To find which of 9 crystals of space group P4/nmm reaches an effective hole mass of 2.26 mₑ (within 0.05 mₑ), I ran rev-vdW-DF2 in Quantum ESPRESSO on one candidate after another.

Here is the band gap for each candidate, taken from earlier calculations:

```json
[
  {"candidate": "BaPbF4", "band gap (eV)": 4.154},
  {"candidate": "BaGeBr4", "band gap (eV)": 2.287},
  {"candidate": "BaGeF4", "band gap (eV)": 3.997},
  {"candidate": "CaPbCl4", "band gap (eV)": 3.047},
  {"candidate": "CaSnCl4", "band gap (eV)": 2.812},
  {"candidate": "BaSnO2", "band gap (eV)": 1.688},
  {"candidate": "CaPbF4", "band gap (eV)": 4.170},
  {"candidate": "GeSnF4", "band gap (eV)": 2.864},
  {"candidate": "SrSnF4", "band gap (eV)": 3.534}
]
```

For crystals of space group P4/nmm, earlier results show that those with a larger band gap mostly have a larger effective hole mass, so I used that to guide the choice. I started with BaSnO2, which gives 1.77 mₑ. The value is too low, so BaGeBr4 is tried next for its larger band gap of 2.287 eV. It gives 0.92 mₑ. That result for BaGeBr4 goes against the trend, so the band gap alone doesn't decide it. I continued from this point. To bring the value up, SrSnF4 is chosen for its larger band gap (3.534 eV). Result: 2.25 mₑ. This crystal is the one I was searching for.